A mean nearest-neighbour distance of 2.91 Å, to within 0.04 Å, is wanted from among 10 crystals of space group Cmmm. The mean nearest-neighbour distance is worked out in VASP with PBE, one crystal at a time. Below are the candidates and their already known mean atomic mass.

```
candidate   mean atomic mass (u)
Mn2Co2N                    48.35
Lu3NbO7                    66.35
Ba3ZrHf2O9                 66.95
SrAgAu4                   163.90
W3O8                       61.77
Mg3ZnS4                    33.32
HfTiGe2                    92.90
LuMg2B6                    32.05
MgAg3                      86.98
HfV2MoO8                   42.03
```

Among crystals of space group Cmmm, a higher mean atomic mass has mostly gone with a larger mean nearest-neighbour distance in earlier results. The search uses this as a guide, within crystals of space group Cmmm. Ba3ZrHf2O9 is calculated first and gives 2.27 Å. The result falls short. Choosing a higher mean atomic mass leads to SrAgAu4 (163.90 u), which gives 2.92 Å. The crystal matches the target of 2.91 Å, so no further crystals need checking.